Using PBE in Quantum ESPRESSO 7.5, we look for the strain along [0001] under uniaxial stress at which AlGaIn2O6 (P-6m2) has a volume per atom of 11.744 Å³, give or take 0.008 Å³. Calculations are available only at the following settings: 0, +1, +2 and +3 %.

At +1 %, the first calculation gives 11.632 Å³.

So far the result is too low, and stretching a crystal usually gives it more volume. The search therefore moves to +3 %, on the side that corrects this, and obtains 11.739 Å³. The result is within the tolerance, which ends the search.